Which biaxial strain in the (0001) plane gives RhTe2 (CdI2 type) a strain normal to the plane of 1.44 %, to a tolerance of 0.30 %? Runs with r2SCAN+rVV10 in VASP settle the question. Runs can be performed only at -2.4, -1.2, +1.2 and +2.4 %.

A first run at −2.4 % gives 3.04 %.

The last value was too high, and a crystal that is stretched in a plane usually gets thinner across it. Accordingly, −1.2 % is tried next and yields 1.44 %.

This falls within the tolerance of the target, so the search ends.